The task is to find the share of Mg replaced by Zn at which MgTe (zinc blende) has a band gap of 1.9 eV. A deviation of 0.1 eV is allowed. Each run is a calculation with revPBE, done in GPAW. The structures used here come from an earlier relaxation with PBE. The allowed settings are 0, 25, 50, 75 and 100 %. We cannot run a calculation at any other setting.

First, a run at 0 %. This gives 2.3 eV. The first run used a setting at one end of the range, and its value is too high. Only settings on one side remain. The next run uses 50 %. It gives 1.6 eV. A linear estimate from the last two runs gives about 29 %. The nearest available setting is 25 %. There we get 1.9 eV. That is within the tolerance, and no further run is needed.